Finding the biaxial strain in the (001) plane that gives Mo2SeS3 (P2_1/m) a chosen volume per atom

Using LDA in CP2K, we look for the biaxial strain in the (001) plane that brings the volume per atom of Mo2SeS3 (P2_1/m) to 18.32 Å³, within 0.07 Å³. The runs are restricted to -2.4, -1.2, 0, +1.2 and +2.4 %. No other settings can be used.

A first calculation at −2.4 % yields 17.02 Å³. The value so far is too low. Since stretching a crystal usually gives it more volume, the next run moves to 0 %, which gives 17.67 Å³.

A straight line through the last two runs reaches the target at about +2.4 %. The nearest available setting is +2.4 %, which gives 18.32 Å³. That is close enough to the target of 18.32 Å³, and the search stops after three runs.